PET-OMAD-S calculations in UPET are used to find the strain along [001] under uniaxial stress at which the volume per atom of Al3InAs4 (P-43m) equals 24.29 Å³ to within 0.01 Å³. Runs are available at 0, +0.75, +1.5 and +2.25 % and at no other settings.

Starting at 0 %, we get a result of 24.11 Å³. The value obtained so far is too low. Since stretching a crystal usually gives it more volume, the next run uses +0.75 %, which gives 24.17 Å³. Fitting a straight line through the last two runs, we expect the target near +2.25 %. The closest setting available is +2.25 %, and there the result is 24.28 Å³. The result is close enough to the target of 24.29 Å³, and no further runs are needed.

For reference, the runs are listed below in the order in which they were made.

\begin{tabular}{lr}
\hline
strain (\%) & volume per atom (Å³) \\
\hline
0 & 24.11 \\
0.75 & 24.17 \\
2.25 & 24.28 \\
\hline
\end{tabular}